**Searching crystals of space group I4/mmm that contain tungsten for a chosen mean nearest-neighbour distance**

To find a mean nearest-neighbour distance of 2.7832 Å, within 0.0300 Å, among 10 crystals of space group I4/mmm that contain tungsten, we evaluate the candidates one at a time with r2SCAN in the unnamed plane-wave code. We already know the mean atomic mass of every candidate and list it below.

| candidate | mean atomic mass (u) |
|---|---|
| W3As4 | 122 |
| HfW2N3 | 98 |
| Pt2W | 191 |
| ZrW2N3 | 83 |
| Ta2NbW5 | 172 |
| TaW5Mo2 | 162 |
| Nb2W3 | 147 |
| TiW2N3 | 76 |
| W2Si3 | 90 |
| WGe2 | 110 |

For crystals of space group I4/mmm that contain tungsten, earlier results link a higher mean atomic mass to a larger mean nearest-neighbour distance in most cases, and the search relies on this link.

The search starts with W3As4, whose mean nearest-neighbour distance comes out at 2.6165 Å.

To raise the result, the next candidate is Nb2W3, whose mean atomic mass of 147 u is higher. It gives 2.7685 Å.

This crystal fits the target of 2.7832 Å, and the search concludes after two runs in total.